Task: find the biaxial strain in its plane at which the band gap of WMoSe4 (single layer) reaches 1.30 eV, within 0.01 eV. Calculations with PBEsol in GPAW answer this. At 0, +1, +2 and +3 % a run is possible, and at no other setting.

A first calculation at 0 % returns 1.55 eV. Already at an end of the range, the first run gave a value that is too high. That leaves settings on one side only. Next is +2 %, which gives 1.40 eV. A straight line through the last two runs reaches the target near +3.3 %. The nearest available setting is +3 %, which gives 1.30 eV. That is within the tolerance of the target, so the search ends.